The volume per atom of Na3LiBr4 (P-43m) as a function of share of Br replaced by Cl

This section follows a search for the share of Br replaced by Cl at which the volume per atom of Na3LiBr4 (P-43m) equals 28.91 Å³ within 0.30 Å³, using PET-OMat-S in UPET. The calculations can only be run at the following settings: 0, 25, 50, 75 and 100 %.

Our first run is at 100 %. It gives 27.81 Å³. Since the first run, made at the end of the range, gave a value that was too low, every setting that could raise it lies on the same side. We take 75 % next and find 29.10 Å³. With this value inside the tolerance, the search is complete after two runs.